### Tuning the mean nearest-neighbour distance of InCuAg2Au (R3m) by pressure

We search for the pressure that brings the mean nearest-neighbour distance of InCuAg2Au (R3m) to 2.7229 Å, with a tolerance of 0.0020 Å. Each run uses PBEsol in VASP. The choice of settings is limited to 0, 2, 4 and 6 GPa.

A first run at 6 GPa returns 2.7120 Å.

It is known that pressure usually brings the atoms closer together. The value so far is too low, so the next run uses 2 GPa, with a result of 2.7347 Å.

A straight line through the last two points hits the target at about 4.1 GPa. At 4 GPa, the closest available, we obtain 2.7230 Å.

The result lies within the tolerance, and the target of 2.7229 Å is met after three runs.